## Search for a target elastic constant C12 among crystals that contain hafnium

The aim is to find which of 11 crystals that contain hafnium has an elastic constant C12 of 145 GPa, within 3 GPa. The elastic constant C12 is calculated for one candidate at a time with PET-OMat-S in UPET.

The table below lists the volume per atom of each candidate, taken from earlier calculations.

```
candidate,structure,volume per atom (Å³)
ZrHf2W3N6,P-6,11.8
Zr2HfC,P6_3/mmc,18.5
HfVSi,half-Heusler,19.0
HfVRu2O8,P-4m2,12.6
HfTa2N3,P-6m2,11.3
HfNi2,cubic Laves,13.7
Hf3Ti3Al2C4,P-3m1,14.1
HfGe5Pb4,I-4,32.6
HfCd2GeO6,R3,11.8
HfSnC2,P3m1,16.2
HfCr2N3,I4/mmm,10.0
```

Among crystals that contain hafnium, a larger volume per atom has mostly gone together with a lower elastic constant C12 in earlier results, and the choice was made accordingly.

The first calculation is for HfNi2 and gives 136 GPa.

The value is under the target. Next is HfVRu2O8, whose volume per atom is smaller, at 12.6 Å³. The result is 147 GPa.

The result matches the target of 145 GPa, so this is the crystal sought. The search took two runs.